Young's modulus as the selection criterion among crystals that contain oxygen

The target was a Young's modulus of 229 GPa, within 7 GPa, among 10 crystals that contain oxygen. Calculations used PET-OMAD-S in UPET, one candidate at a time.

For reference, the candidates' volumes per atom from earlier calculations were as follows.

```
candidate        volume per atom (Å³)
KLaO2 (R-3m)                     18.0
SnSO (P2_13)                     15.6
Ba2WMoO8 (I-4)                   16.5
Zr3SnO8 (R-3)                    11.4
BaO2 (I4/mmm)                    16.2
Ca4Se3O (Pm-3m)                  22.8
MgZnSn2O6 (R3)                   11.4
WGe3O8 (Immm)                    10.1
MgNiO3 (R-3)                      9.3
RbBrO3 (R3m)                     17.8
```

The search drew on earlier results for crystals that contain oxygen, in which a larger volume per atom mostly coincided with a lower Young's modulus.

1. The first candidate was SnSO, with a calculated Young's modulus of 74 GPa.
2. The result lay below the target. The next candidate, MgNiO3, had a smaller volume per atom (9.3 Å³) and gave 229 GPa.

This was the crystal sought, and the search for 229 GPa ended after two runs.